Which of 15 crystals that contain hafnium reaches a mean nearest-neighbour distance of 2.5727 Å? A deviation of up to 0.0300 Å is accepted. The candidates are calculated one after the other, using r2SCAN+rVV10 in the unnamed plane-wave code.

The table lists the known mean atomic mass of each candidate.

```
candidate	mean atomic mass (u)
CaHf2PbO6 (P4/mmm)	70.0
ZrHfSi2Se2 (P4mm)	80.6
HfNiSi4 (R-3m)	58.3
HfZnO3 (R-3)	58.4
Ba2HfMnO6 (P4/mmm)	60.4
HfSi2C3 (P3m1)	45.1
HfTiZn2O6 (R3)	45.3
HfSn3O8 (C2/m)	55.2
Hf2TiC3 (I4/mmm)	73.5
HfSn3Se2S6 (C2/m)	73.7
ZrHfSi2C4 (Cm)	46.7
HfTiPb2O6 (P4mm)	73.7
HfTiSi2Ge2 (F222)	71.3
Ba2HfTiO6 (Fm-3m)	59.7
ZrHfSe4 (C2/m)	97.6
```

Earlier results for crystals that contain hafnium show a trend. Those with a higher mean atomic mass mostly have a larger mean nearest-neighbour distance. This guides the choice of candidates.

The first candidate is ZrHfSi2Se2. Its mean nearest-neighbour distance comes out as 2.6673 Å. Too high. The next pick is HfSn3Se2S6, whose mean atomic mass is lower, at 73.7 u. It gives 2.5833 Å. The tolerance is met. This crystal is the result of the search.